For ScAl3O6 (R3), a Poisson's ratio of 0.2659 is targeted, with a tolerance of 0.0030. The share of Al replaced by In is varied, and each setting is calculated with MACE-MPA-0+D3(BJ) in MACE. Runs could be carried out at 0, 33.3, 66.7 and 100 % and at no other setting.

The search begins at 33.3 %, which gives 0.2940.

The value exceeds the target. A second setting, 100 %, is tried to see how the result responds. It gives 0.3211.

The change led away from the target. Reversing direction, the next run is at 0 %. It gives 0.2674.

This value is within the tolerance. The search ends after three runs.